### Strain along [0001] under uniaxial stress required for a target mean nearest-neighbour distance in Si3Ge3N8 (R3)

The question here is at which strain along [0001] under uniaxial stress the mean nearest-neighbour distance of Si3Ge3N8 (R3) reaches 1.768 Å, within 0.001 Å. Calculations with MACE-MPA-0 in MACE are used to answer it. The available settings are limited to -3.6, -2.4, -1.2 and 0 %, and no runs are possible between or beyond them.

A first run at -1.2 % gives 1.775 Å. The value so far is too high. Since stretching a crystal usually moves its atoms apart, the next run moves to -3.6 %, which gives 1.768 Å. That result is close enough to 1.768 Å, and the search stops.